Which thickness of a film with (100) faces gives Mg4ZnO5 (C2/m) a surface energy of 2.676 J/m², to within 0.008 J/m²? MACE-MPA-0 runs in MACE 0.3.16 settle this. Only the settings 4.3, 8.6, 12.9 and 17.2 Å are available for runs.

First run: 17.2 Å, giving 2.521 J/m².
The value from the first run, taken at an end of the range, is too low. This leaves the settings on one side only, and 12.9 Å comes next, giving 2.557 J/m².
The last step went the right way but not far enough. The next run, at 8.6 Å, gives 2.618 J/m².
Not far enough yet. At 4.3 Å, further in the same direction, the result is 2.677 J/m².
This lies within the tolerance of the target, so no further run is needed. Total: four runs.